Here we search for the strain along [111] under uniaxial stress that gives Mg2Si (antifluorite) a phonon-limited electron mobility at 300 K of 437.11 cm²/(V s), with a tolerance of 6.00 cm²/(V s), by running PBEsol calculations in Quantum ESPRESSO 7.5. The mobility also draws on other calculations: HSE06 bands from VASP, and GGA electron–phonon couplings from Quantum ESPRESSO. Runs are available at 0, +1, +2 and +3 % and at no other settings.

Starting at 0 %, the calculation returns 526.21 cm²/(V s). The value from the first run, made at the end of the range, is too high. The remaining settings all lie on one side, so +2 % comes next. It yields 438.96 cm²/(V s). This lies within the tolerance, so we are done.